Which of the films that contain phosphorus has the desired ionisation energy?

The question is which of 13 films that contain phosphorus has an ionisation energy of 5.649 eV, within 0.070 eV. The ionisation energy was calculated for one candidate at a time, with PBE in the unnamed plane-wave code. From earlier calculations, the mean nearest-neighbour distance is already available for all candidates:

\begin{tabular}{lrrr}
\hline
candidate & crystal structure & film & mean nearest-neighbour distance (Å) \\
\hline
Ga3Sb2P(010) & Imm2 & 19.0 Å & 2.49 \\
Ca4P2O(100) & I4/mmm & 4.5 Å & 2.55 \\
Li4CdP2(11-20) & R-3m & 10.9 Å & 2.45 \\
InBP2(11-20) & P3m1 & 7.3 Å & 2.10 \\
Al5Ga5In5As9P6(010) & – & 10 Å, P at the surface & 2.46 \\
In3AsP2(11-20) & P3m1 & 4.3 Å & 2.54 \\
Ga5As2P3(11-20) & R3m & 7.9 Å & 2.38 \\
Cu2P2O7(110) & C2/m & 5.2 Å & 1.62 \\
AlGa2In3As3P3(10-10) & P31m & 18.5 Å & 2.47 \\
NaSnP(11-20) & P6\_3mc & 3.9 Å & 2.61 \\
CoP2(100) & P2\_1/c & 10.1 Å & 2.18 \\
Ga3As2P(100) & I-4m2 & 8.0 Å & 2.42 \\
Li5Zn7Cu2P7(110) & – & 14 Å, Cu at the surface & 2.44 \\
\hline
\end{tabular}

For films that contain phosphorus, previous results indicate that the mean nearest-neighbour distance and the ionisation energy tend to move in opposite directions: where the mean nearest-neighbour distance is larger, the ionisation energy is mostly lower. This informs the order of candidates.

The first candidate is NaSnP(11-20), with a calculated ionisation energy of 3.907 eV.

Too low, so InBP2(11-20) was next, as its mean nearest-neighbour distance of 2.10 Å is smaller. The result was 4.842 eV.

Draw a straight line through the last two points. It reaches the target at a mean nearest-neighbour distance of roughly 1.66 Å. Cu2P2O7(110), at 1.62 Å, is the closest match left. It gives 6.999 eV.

After three runs, the search has not found a suitable crystal. The results and the guiding rule place the wanted mean nearest-neighbour distance between 1.62 Å and 2.10 Å, yet no candidate left to try lies in that interval. The nearest value came from InBP2(11-20), with 4.842 eV.